Selecting among crystals of space group I-4m2 that contain arsenic by band gap

Here the aim is to find, among 9 crystals of space group I-4m2 that contain arsenic, one with a band gap of 0.537 eV, within 0.070 eV. The calculations use r2SCAN in VASP and cover one candidate at a time. All structures had first been relaxed with PBEsol.

The mean atomic mass is already known for all candidates. It is given in the table below.

```
candidate    mean atomic mass (u)
Al7SbAs6                     54.3
GaIn2AsP2                    72.7
AlGa2AsP2                    50.5
Al3Ga4BiAs6                  72.7
AlGa2As2P                    57.9
In3As2N                      84.7
In5As2P3                     81.7
Al2BAs3                      48.3
SrNiCuAs2                    71.9
```

Earlier results for crystals of space group I-4m2 that contain arsenic show that those with a higher mean atomic mass mostly have a smaller band gap. This guides the choice. AlGa2AsP2 is the first candidate. Its band gap is 1.750 eV. The result is too high. The next candidate is In5As2P3, with a higher mean atomic mass of 81.7 u. It gives 0.685 eV. A straight line through the last two results puts the target at a mean atomic mass of about 86.0 u. Of the candidates left, In3As2N comes nearest, at 84.7 u. It gives 0.000 eV. The search ended without a match. From the results so far and the search rule, the wanted crystal should have a mean atomic mass between 81.7 u and 84.7 u. None of the untried candidates lies in that range. The closest result was that of In5As2P3, with 0.685 eV.